# A worked search: the volume per atom of crystals of space group Pm

In this example we had 10 crystals of space group Pm and wanted to find one with a volume per atom of 27.822 Å³, within 0.100 Å³. We calculated the volume per atom with rVV10 in the unnamed code, one candidate at a time. We already had the mean atomic mass of all candidates, as shown in the table below.

| candidate | mean atomic mass (u) |
|---|---|
| Ga4TeSe3 | 80 |
| Cd6Sn2Te3Se5 | 106 |
| Re2Mo2Te7Se | 128 |
| W4Te7Se | 142 |
| Mo2SeS3 | 61 |
| CdSn5S6 | 75 |
| Bi4Se3S3 | 117 |
| Nb4Te7Se | 112 |
| Ga4Se3S | 68 |
| Hg6Sn2Te3Se5 | 139 |

We used a trend seen in earlier results for crystals of space group Pm: those with a higher mean atomic mass mostly had a larger volume per atom. This guided which candidate we picked.

We began with Ga4Se3S and obtained a volume per atom of 24.842 Å³. The last value was too low, so we looked for a higher mean atomic mass. With 106 u, Cd6Sn2Te3Se5 fit, and it gave 27.025 Å³. A straight line through the last two results gave about 120 u for the mean atomic mass we needed. The closest candidate still available was Bi4Se3S3, at 117 u, and it gave 27.782 Å³. This was the crystal we had been looking for, so the search stopped here.